Finding the pressure that gives Ga3As2P (P3m1) a chosen mean nearest-neighbour distance

At which pressure does the mean nearest-neighbour distance of Ga3As2P (P3m1) come to 2.42 Å, within 0.01 Å? Calculations with PET-OMat-S in UPET answer this. Runs are available only at the following settings: 0, 2, 4 and 6 GPa.

Starting at 6 GPa, the calculation gives 2.38 Å.

So far the result is too low. It is known that pressure usually brings the atoms closer together, which points the search toward 2 GPa. That run gives 2.42 Å. This is close enough to 2.42 Å, so no further runs are needed.